For BeTe (zinc blende), the isotropic strain is varied until the width of the top valence band equals 3.35 eV within 0.03 eV. Each run is a PBEsol calculation in the unnamed plane-wave code. The set of permitted settings is -3, -2.5, -2, -1.5, -1, -0.5, 0, +0.5, +1, +2, +2.5 and +3 %. Runs outside this set are not possible.

At 0 %, the first result is 3.30 eV.

Too low. To establish the direction, the next run is at -1.5 %, which gives 3.53 eV.

Drawing a straight line through the last two points puts the target near -0.33 %. The run at -0.5 %, the closest available setting, gives 3.37 eV.

This satisfies the tolerance, so no further runs are needed. Total: three runs.